The aim here is to find the pressure for which SiC (P3m1) has a basal-plane lattice thermal conductivity at 300 K of 535.5 W/(m K), to within 5.0 W/(m K). Calculations were carried out with UPET 0.3.1 at the PET-MAD-S 1.6 level. Runs are available at 0, 2.5, 5 and 7.5 GPa and at no other settings.

We began at 5 GPa, which yields 500.2 W/(m K). Since the first value is below the target and its dependence on the setting is not yet known, a second run at 2.5 GPa was made. The result is 466.0 W/(m K). From the last two runs, a linear estimate puts the target at approximately 7.6 GPa. At 7.5 GPa, the closest available setting, the value is 534.8 W/(m K). With the target of 535.5 W/(m K) now matched within the tolerance, the search ends after three runs.